### Selection from crystals that contain tellurium by minimum direct gap

The aim is to identify, among 12 crystals that contain tellurium, one with a minimum direct gap of 0.877 eV (within 0.020 eV), calculating candidates one after another with LDA in VASP. Before these calculations, the structures had been relaxed with r2SCAN+D3(BJ). The table that follows gives the mean atomic mass of each candidate, known in advance.

<table>
<tr><th>candidate</th><th>mean atomic mass (u)</th></tr>
<tr><td>Bi4Sb2Te9 (C2/m)</td><td>148.5</td></tr>
<tr><td>GeBiTe3 (P-31m)</td><td>132.9</td></tr>
<tr><td>Te6H2C7 (P-1)</td><td>56.8</td></tr>
<tr><td>W2Mo2Te5S3 (Pm)</td><td>107.8</td></tr>
<tr><td>Sb2TeSe2 (R-3m)</td><td>105.8</td></tr>
<tr><td>BiSbTe2Se (Cm)</td><td>133.0</td></tr>
<tr><td>In3TeSeS (Cm)</td><td>97.2</td></tr>
<tr><td>SiSbTe3 (R-3)</td><td>106.5</td></tr>
<tr><td>TeH5C9ClO (P-1)</td><td>17.2</td></tr>
<tr><td>Bi3SbTe6 (Cm)</td><td>151.4</td></tr>
<tr><td>Ga4TeSe3 (Cm)</td><td>80.4</td></tr>
<tr><td>Sn4TeS7 (P3m1)</td><td>68.9</td></tr>
</table>

Since, for crystals that contain tellurium, a higher mean atomic mass has mostly been found together with a smaller minimum direct gap, this trend served as a guide for the choice. Calculation starts with SiSbTe3, which gives 0.447 eV. Since the value falls short, a candidate with a lower mean atomic mass comes next. That is TeH5C9ClO (17.2 u), which gives 0.886 eV. Because this result lies within the tolerance, this crystal is the one sought, identified after two runs.